**Which strain along [110] under uniaxial stress gives Mg2ZnPd (P4/mmm) the maximum zone-centre phonon frequency without LO shift we want?**

At which strain along [110] under uniaxial stress does the maximum zone-centre phonon frequency without LO shift of Mg2ZnPd (P4/mmm) reach 272 cm⁻¹, within 1 cm⁻¹? We answer this with PET-OMat-S calculations in UPET 0.3.1. In this exercise, calculations are limited to -3, -2, -1 and 0 %.

At 0 %, the first calculation gives 277 cm⁻¹.

With −2 %, the next run gives 266 cm⁻¹. This is the only direction left, because the first run used the last setting at one end of the range and its value was too high.

From a straight line through the last two points, the target should lie near −0.9 %. The closest setting we can use is −1 %, and there the result is 272 cm⁻¹.

We are within the tolerance now, so the search stops here after three runs.